# Searching crystals of three elements for the desired transverse speed of sound

Among 11 crystals of three elements, the one with a transverse speed of sound of 3.8 km/s, within 0.1 km/s, was sought by calculating one candidate after another with PBE in GPAW.

For every candidate, the table below gives the mean atomic mass, which was known beforehand.

| candidate | mean atomic mass (u) |
|---|---|
| Sc3SnC (Pm-3m) | 53.1 |
| HfPtSi (half-Heusler) | 133.9 |
| Hf2TiC3 (P-3m1) | 73.5 |
| CdPb2S3 (P-3m1) | 103.8 |
| NbAlC2 (P6_3mc) | 36.0 |
| NiPdBi2 (P-3m1) | 145.8 |
| Cu2PdPt (C2/m) | 107.1 |
| YPdBi (half-Heusler) | 134.8 |
| Cs2MoCl6 (Fm-3m) | 63.8 |
| CaHfO3 (cubic perovskite) | 53.3 |
| Al3AsP2 (Imm2) | 36.3 |

For crystals of three elements, previous results indicate that the transverse speed of sound is mostly lower when the mean atomic mass is higher, and the search made use of this.

Starting with Al3AsP2, the calculation yields 4.0 km/s. The value is too high, which points to a crystal with a higher mean atomic mass, and Sc3SnC, whose mean atomic mass is 53.1 u, yields 4.2 km/s. The result for Sc3SnC moved away from the target, against the rule of thumb, so the mean atomic mass is evidently not all that counts. The search goes on. Since the result lies above the target, the next candidate has a higher mean atomic mass. It is Cs2MoCl6, at 63.8 u, and it gives 1.1 km/s. A straight line through the last two results puts the target at a mean atomic mass of about 54.5 u. Of the candidates left, CaHfO3 comes nearest, at 53.3 u, and it gives 3.8 km/s. That matches 3.8 km/s within the tolerance, so this crystal is the one being looked for.